# A screen of crystals that contain arsenic by mean nearest-neighbour distance

The target is a mean nearest-neighbour distance of 2.62 Å, within 0.02 Å. There are 16 crystals that contain arsenic to choose from. Candidates are calculated one by one, using GFN1-xTB in tblite. The mean atomic mass is already available for all candidates. The table gives it.

| candidate | structure | mean atomic mass (u) |
|---|---|---|
| In7AsP6 | Imm2 | 76.0 |
| In4As2PN | P-42m | 81.8 |
| AlGa2InAsP3 | Ima2 | 56.1 |
| In3AsP2 | I-4m2 | 80.2 |
| Al5Ga3As7P | Cm | 56.2 |
| Ga4As3P | P-43m | 66.8 |
| AlGa3As2P2 | Cmm2 | 56.0 |
| In7Sb2As5 | R3m | 101.6 |
| AlGa3In4AsN7 | Pm | 54.3 |
| Ga2AsP | Cm | 61.3 |
| Ga3AsP2 | Imm2 | 57.7 |
| Al5GaAs6 | Pm | 54.5 |
| In4As3P | R3m | 89.4 |
| GaInAsP | P3m1 | 72.6 |
| AlGa4SbAs4 | R3m | 72.7 |
| B2AsP | Pm | 31.9 |

Earlier results cover crystals that contain arsenic. In them, the mean nearest-neighbour distance is mostly larger where the mean atomic mass is higher. This helps decide which candidate to try.

1. First comes GaInAsP. Its result is 2.48 Å.
2. That is too low. So the next crystal should have a higher mean atomic mass. The choice is In4As3P, with a mean atomic mass of 89.4 u. It gives 2.61 Å.

The value lies within the tolerance. The crystal we wanted has been found.